At which pressure does the band gap of SnTeO3 (R3c) reach 2.15 eV, within 0.02 eV? Calculations with PBE in the unnamed plane-wave code can answer this. Runs were possible at a fixed set of settings only. These were 0, 0.3, 0.7, 1.5, 3, 5, 7.5 and 10 GPa.

A first calculation at 0 GPa gives 2.45 eV. The first run sat at one end of the range of settings, and its value was too high. That leaves only settings on one side. The next run uses 0.7 GPa. It gives 2.38 eV. Draw a straight line through the last two points. It reaches the target near 3.00 GPa. At 3 GPa, the nearest option, the result is 2.24 eV. A straight line through the last two runs hits the target at about 4.48 GPa. The nearest available setting is 5 GPa. It gives 2.16 eV. This is close enough to the target of 2.15 eV. The search stops after four runs.